Our aim is a minimum optical phonon frequency of 39.8 cm⁻¹ for LaAu (Cmcm), within 0.4 cm⁻¹, by choosing the pressure. We find the right setting through SevenNet-l3i5 calculations done with SevenNet 0.13.0. For this question, results are available only for 0, 0.5, 1 and 2 GPa.

At 0 GPa, the first calculation yields 36.9 cm⁻¹. Since the first run sat at an extreme setting and gave too low a value, only one direction is left to search. The next run used 1 GPa. It gave 41.9 cm⁻¹. Fitting a straight line to the last two points, we expect the target at roughly 0.58 GPa. The closest available choice, 0.5 GPa, yields 39.6 cm⁻¹. This value is close enough to the target, so the search is finished.